This search asks at which biaxial strain in the plane normal to [111] the volume per atom of CaO (rock salt) reaches 13.64 Å³, within 0.03 Å³. PBEsol calculations in the unnamed code answer it. Runs exist only at the following settings: -2.08, -0.83, -0.42, 0, +0.42, +0.83, +1.25, +2.08 and +2.5 %.

A first run at +2.08 % returns 13.94 Å³. The value so far is too high. Since stretching a crystal usually gives it more volume, the search moves to +0.83 %, which gives 13.70 Å³. A straight line through the last two runs reaches the target at about +0.52 %. The nearest available setting is +0.42 %, which gives 13.62 Å³. The result is close enough to the target, and no further run is needed.